### Selecting crystals of four elements by their band gap

Among 12 crystals of four elements, we searched for one with a band gap of 0.45 eV to within 0.06 eV. Each candidate was calculated in turn with HSE06+D3(BJ) as implemented in VASP. All structures were first relaxed with r2SCAN+D3(BJ), a method other than the one used here. For all candidates, the mean atomic mass is known in advance, as listed below.

```
candidate             mean atomic mass (u)
PtSn2Se2S4 (C2/m)                     79.9
Na2La2BiCl5 (I4/mmm)                  71.0
H15C14SO (P-1)                         7.5
NbPt2Te3Se3 (P3m1)                   122.5
Bi3SbTe4S2 (Cm)                      132.3
H2C4SN (P2_1/c)                       12.0
GeSnBi4Se8 (Cm)                      118.5
Na2La2AsCl5 (I4/mmm)                  57.6
NbWSe2S2 (Pm)                         83.1
NbW2MoS8 (Pmm2)                       67.8
Na2La2SbCl5 (I4/mmm)                  62.3
Zr2TeSeS2 (Pm)                        75.5
```

Earlier results for crystals of four elements show that those with a higher mean atomic mass mostly have a smaller band gap. This trend guides the choice of candidates. The first candidate was NbW2MoS8, with a band gap of 0.00 eV. With the result below the target, we turned to Na2La2AsCl5, whose mean atomic mass of 57.6 u is lower. It yielded 0.53 eV. The last two results define a straight line that reaches the target at a mean atomic mass of about 59.1 u. The nearest remaining candidate, Na2La2SbCl5 with 62.3 u, gave 0.48 eV. It is therefore the crystal that was looked for. The search required three runs.